The aim is to find, among 11 crystals that contain cadmium, a crystal whose band gap is 1.30 eV within 0.07 eV. We calculate one candidate after another, using WC in GPAW. The crystal structures had been relaxed with LDA before these calculations. The mean atomic mass needs no new calculation. The values for all candidates are these:

| candidate | structure | mean atomic mass (u) |
|---|---|---|
| Cd2Hg3PbSe3S3 | P31m | 113.9 |
| Zn3CdS4 | P-43m | 54.6 |
| Mg4CdHgO6 | P2/m | 42.2 |
| Mg4ZnCdO6 | P2/m | 30.9 |
| Cd3SiTe | Pmmm | 98.6 |
| CdHgSeS | P3m1 | 106.0 |
| CdZnS2 | P-4m2 | 60.5 |
| ZnCd3Se4 | P-43m | 89.8 |
| Cd2Hg2Te2SeS | Pmm2 | 124.0 |
| ZnCd3TeSe3 | R3m | 95.9 |
| Mg6ZnCdSe8 | Cmmm | 59.7 |

Earlier results for crystals that contain cadmium show that those with a higher mean atomic mass mostly have a smaller band gap, and we use this to guide the choice. The first candidate is Cd2Hg2Te2SeS, and its band gap comes out as 0.00 eV. Too low, so we move to a lower mean atomic mass and try ZnCd3Se4 (89.8 u). Its result is 0.67 eV. A linear estimate from the last two results places the target near a mean atomic mass of 57.6 u. The closest remaining candidate is Mg6ZnCdSe8, at 59.7 u, which gives 0.29 eV. The rule of thumb fails for Mg6ZnCdSe8, whose result lies further from the target. So the mean atomic mass is not all that counts. We continue. To bring the result up, we choose Mg4ZnCdO6, whose mean atomic mass is lower at 30.9 u. The calculation gives 2.64 eV. Drawing a straight line through the last two points, we expect the target at a mean atomic mass of roughly 47.3 u. Mg4CdHgO6, with 42.2 u, is nearest among those left. Its result is 1.30 eV. With this result inside the tolerance, the search has found its crystal after five runs.